The bulk modulus of ZnS (zinc blende) should come to 77.69 GPa, within 0.70 GPa. I searched for the share of Zn replaced by Cu that does this, using PET-OMAD-S in UPET. We can only run it at 0, 25, 50, 75 and 100 %.

The first run, at 0 %, gave 75.74 GPa.

The first run used a setting at one end of the range, and its value was too low. So only settings on one side are left. Next I tried 25 %. It gives 77.55 GPa.

This lies within the tolerance of the target. The search took two runs.